Search over 14 crystals of space group P-3m1 for a maximum zone-centre phonon frequency without LO shift of 660 cm⁻¹ within 20 cm⁻¹. Method: PET-OMat-S in UPET 0.3.1, one candidate per run.

The table lists the mean nearest-neighbour distance of every candidate, as known from earlier calculations.

| candidate | mean nearest-neighbour distance (Å) |
|---|---|
| Ta2W | 2.8030 |
| Fe3Co4Ni2Sn3 | 2.5700 |
| Sr3SeS2 | 3.0604 |
| Ti2CrN3 | 2.0963 |
| LiCrTe2 | 2.8103 |
| FeCoSi | 2.3863 |
| LuGa2InO6 | 2.0140 |
| Ni3IrSi2 | 2.3763 |
| Li3LaBi2 | 2.9499 |
| ZnPb2TeSe2 | 2.9712 |
| Al6CoCu2 | 2.4452 |
| ScAuTe2 | 2.9653 |
| AlSb2P3 | 2.6937 |
| Sc5RuN6 | 2.2254 |

For crystals of space group P-3m1, earlier results link a larger mean nearest-neighbour distance mostly to a lower maximum zone-centre phonon frequency without LO shift. The next candidate is picked accordingly. For Sr3SeS2, tried first, the maximum zone-centre phonon frequency without LO shift comes out at 247 cm⁻¹. Too low, hence Sc5RuN6, with mean nearest-neighbour distance 2.2254 Å, which is smaller. It gives 621 cm⁻¹. A linear estimate places the target near a mean nearest-neighbour distance of 2.1383 Å. Of the remaining candidates, Ti2CrN3 (2.0963 Å) is closest and yields 557 cm⁻¹. Against the rule of thumb, Ti2CrN3 lands further from the target. Mean nearest-neighbour distance alone does not decide, and the search goes on. Since the value is too low, a smaller mean nearest-neighbour distance is needed. LuGa2InO6, with 2.0140 Å, gives 660 cm⁻¹. So this crystal is the one sought.